Which of the crystals of space group P6_3mc has the wanted band gap

Task: among 9 crystals of space group P6_3mc, find one with a band gap of 0.27 eV, within 0.05 eV. The band gap is calculated one candidate at a time with WC in FLEUR. All crystals were relaxed with r2SCAN first.

Known in advance, the mean atomic mass of each candidate is listed below:

| candidate | mean atomic mass (u) |
|---|---|
| SiC | 20.05 |
| KSnAs | 77.58 |
| HgS | 116.33 |
| ZrNiGe | 74.18 |
| MgZn2O3 | 33.84 |
| TaNiGe | 104.09 |
| Li2SeS | 31.23 |
| KSnP | 62.93 |
| KSnSb | 93.19 |

In earlier results on crystals of space group P6_3mc, mean atomic masses and band gaps mostly move in opposite directions: a higher mean atomic mass, a smaller band gap. That guides the choice. First up: SiC. Result: 1.95 eV. Too high. A crystal with a higher mean atomic mass comes next: KSnSb, at 93.19 u. It gives 0.26 eV. Done in two runs: this crystal is the one that was looked for.